Our search covers 14 crystals that contain lithium. The target is a band gap of 6.338 eV with a tolerance of 0.300 eV. Each step is one calculation with HSE06 in VASP. The crystal structures were relaxed beforehand with PBEsol, a different method from the one used for these values. The mean atomic mass is already known for every candidate. It is listed below.

| candidate | mean atomic mass (u) |
|---|---|
| Li4TiO4 (Cmcm) | 15.5 |
| BaLi2GeSe4 (I-42m) | 67.5 |
| Li3InO2 (Cmme) | 27.9 |
| LiAgTe (half-Heusler) | 80.8 |
| LiH2ClO (Cmcm) | 12.1 |
| Li2SnS2O (P1) | 35.5 |
| LiAlS2 (R3m) | 24.5 |
| LiGaTe2 (I-42d) | 83.0 |
| LiNbS3 (Amm2) | 39.2 |
| LiBiS3 (R-3c) | 62.4 |
| LiTaO3 (C2/m) | 47.2 |
| Cs2LiSbBr6 (P4/mmm) | 87.4 |
| Li2WGeO6 (P4/m) | 36.6 |
| LiAu3O2 (R-3m) | 105.0 |

We can make use of earlier results for crystals that contain lithium. In those, the mean atomic mass and the band gap mostly move in opposite directions, so a higher mean atomic mass points to a smaller band gap. We begin with LiNbS3. Its band gap comes out as 0.841 eV. Too low. To bring the value up, we move to a lower mean atomic mass. The next candidate is Li4TiO4 with 15.5 u, and it gives 6.443 eV. That value is near enough to the target, and we stop here with this crystal.